Finding the biaxial strain in the (010) plane that gives AlAgSeS (Cc) a set minimum direct gap

Goal: a minimum direct gap of 1.512 eV ± 0.006 eV for AlAgSeS (Cc), by varying the biaxial strain in the (010) plane. Calculations: PBE, VASP. The available settings are -1.5, -0.75, 0, +0.75 and +1.5 %, and no others.

The first run, at 0 %, gives 1.456 eV. The value falls short of the target. A second run at -1.5 %, to find the direction, gives 1.514 eV. This is within the tolerance of the target, so the search ends. Between the runs, an interpolation puts exactly 1.512 eV at about -1.448 %.